**Finding a crystal with a set formation energy among crystals of space group C222**

Which of 9 crystals of space group C222 reaches a formation energy of −0.069 eV/atom, within 0.008 eV/atom? We answer this with LDA in the unnamed plane-wave code, calculating one candidate at a time.

We already know the mean atomic mass of every candidate, as the following table shows.

| candidate | mean atomic mass (u) |
|---|---|
| AuPdSn8 | 125.3 |
| CoAuSn8 | 120.6 |
| Fe3ReGe8 | 77.9 |
| CuAuSn8 | 121.0 |
| CrFe3Ge8 | 66.7 |
| NiAuSn8 | 120.5 |
| Zn5CdTe6 | 100.4 |
| AgAuSn8 | 125.5 |
| TaVSi4 | 57.4 |

Among crystals of space group C222, a higher mean atomic mass mostly goes with a higher formation energy, according to earlier results. The search uses this to pick candidates.

First, we calculate Zn5CdTe6 and obtain −0.262 eV/atom. Since the value is too low, we move to a higher mean atomic mass and calculate AgAuSn8 (125.5 u), which yields −0.064 eV/atom. This crystal reaches the target of −0.069 eV/atom within the tolerance, and the search stops.